Finding the shear strain between [11-20] and [1-100] that gives HC (P-3m1) a target minimum direct gap

Goal: a minimum direct gap of 3.419 eV for HC (P-3m1), within 0.010 eV, by varying the shear strain between [11-20] and [1-100]. All runs use LDA in FLEUR. Structure relaxation was done separately, with PBE+D3(BJ). Calculations can be run at 0, +1.5, +3 and +4.5 % and at no other settings.

The first run, at 0 %, gives 3.486 eV. Result of the first run, at the edge of the range: too high. The search therefore moves to the only side left and runs +3 %, obtaining 3.342 eV. From a straight line through the last two results, the target lies near +1.4 %. At +1.5 %, the closest available setting, the result is 3.416 eV. This meets the target 3.419 eV within the tolerance. The search ends here, after three runs.